**Matching a set ionisation energy within single layers that contain bromine**

Which of these 9 single layers that contain bromine has an ionisation energy of 7.330 eV, within 0.090 eV? We find out by calculating one candidate after another with PBE in CP2K.

Here is the mean nearest-neighbour distance of each candidate, known from earlier calculations:

```
candidate   mean nearest-neighbour distance (Å)
Ge2BrN                                   2.1630
NbIBrO                                   2.2907
CdHgBr4                                  2.8486
AuBr                                     2.5118
SrCaCd2Br8                               2.8643
SrCdBr4                                  2.8786
TaIBrO                                   2.3390
Cd2Br3Cl                                 2.7695
VIBrO                                    2.1611
```

Among single layers that contain bromine, a larger mean nearest-neighbour distance has mostly gone with a higher ionisation energy in earlier results, so the search uses that.

1. The first crystal calculated is AuBr. Result: 5.363 eV.
2. Since that is too low, we pick a crystal with a larger mean nearest-neighbour distance, namely SrCdBr4 at 2.8786 Å. It gives 7.323 eV.

This is the crystal that was sought, with a value matching 7.330 eV.